We want the pressure at which LaYGa2O6 (P4/mmm) has a mean nearest-neighbour distance of 2.0497 Å. A deviation of up to 0.0010 Å is acceptable. The calculations use PBEsol in the unnamed code. Runs are available only at 0, 2, 4 and 6 GPa.

The search starts at 2 GPa, which gives 2.0562 Å. So far the value is too high. We know that pressure usually brings the atoms closer together. The search therefore moves to 4 GPa. The result is 2.0498 Å. The result is close enough to 2.0497 Å. The search is complete after two runs.